### Which of the crystals that contain aluminium has the wanted effective hole mass

The question is which of the 14 crystals that contain aluminium reaches an effective hole mass of 0.58 mₑ within 0.06 mₑ. Each candidate gets its own calculation with PBEsol in VASP.

The band gap of each candidate is known from earlier calculations. The table lists it.

```
candidate,band gap (eV)
Al2GaIn2P5 (Imm2),1.4
ScAl2Ga5O12 (R3),3.5
Al2Ga2Bi2S9 (Pbam),1.2
Al3Ga3As5N (P31m),0.6
YSc4AlGaN7 (Cm),0.3
Al3Ga2BN6 (Cm),3.1
ScAl3In2N6 (P3m1),0.8
Al6SbAsP4 (Pm),0.5
YAlO3 (R-3c),5.0
Y4AlGaIn4N10 (P2/m),1.4
Sc2AlInO6 (P-6m2),2.5
Al2Cu2SeS3 (C2),1.5
AlInSe3 (Cm),0.7
ScAlBi2O6 (P-6m2),1.1
```

The candidates are crystals that contain aluminium. In earlier results for such crystals, a larger band gap mostly went with a larger effective hole mass. This rule guides the search.

The search starts with Sc2AlInO6, whose effective hole mass is 1.28 mₑ.

Since this exceeds the target, the search moves to a smaller band gap. ScAl3In2N6 has 0.8 eV and gives 0.58 mₑ.

This crystal is the one sought. No further candidates need checking.